**A target ionisation energy among films with (11-20) faces**

Among 12 films with (11-20) faces, we search for one with an ionisation energy of 6.333 eV within 0.060 eV, calculating each candidate separately with HSE06 in VASP. Before these calculations, the structures were relaxed with a different method, PBEsol. Earlier calculations give the following values of band gap for the candidates.

| candidate | crystal structure | film | band gap (eV) |
|---|---|---|---|
| SiGe(11-20) | wurtzite | 7.8 Å, H-capped | 2.4 |
| MgCdTeS(11-20) | R3m | 8.6 Å | 2.8 |
| GaIn2N3(11-20) | P3m1 | 6.8 Å | 1.6 |
| Li2BrCl(11-20) | P3m1 | 16.0 Å | 6.5 |
| CsRb3CuIrC4(11-20) | P3m1 | 10.9 Å | 1.0 |
| CdHgTeSe(11-20) | R3m | 6.7 Å | 1.7 |
| AlP(11-20) | wurtzite | 7.7 Å | 2.6 |
| In4BiSbP2(11-20) | – | 9 Å, Bi at the surface | 1.5 |
| MnCdTe2(11-20) | P3m1 | 9.0 Å | 2.1 |
| Zn2TeSe(11-20) | P3m1 | 8.3 Å | 2.9 |
| MgSnN2(11-20) | R3m | 6.8 Å | 1.4 |
| GaAlAs2(11-20) | P3m1 | 8.0 Å | 2.1 |

The next candidate was chosen using a trend from earlier results for films with (11-20) faces: a larger band gap mostly goes with a higher ionisation energy. The first candidate is GaAlAs2(11-20), and its ionisation energy comes out as 5.777 eV. Since the value is too low, the next candidate is AlP(11-20), with a larger band gap of 2.6 eV. Its result is 6.362 eV. This is within the tolerance, and the search ended after two runs with this crystal.